Which biaxial strain in the (0001) plane brings the minimum direct gap of Al2Ga2InN5 (R3m) to 2.41 eV, within 0.02 eV, was established by successive LDA calculations with VASP. Only the settings -2, -1, 0, +1 and +2 % can be examined, as the runs are restricted to these values.

Starting at 0 %, the calculation gives 2.35 eV. The result lies below the target. To find out which way to go, a further run at -1 % was performed, which gives 2.42 eV. That result falls within the tolerance, which brought the search to an end.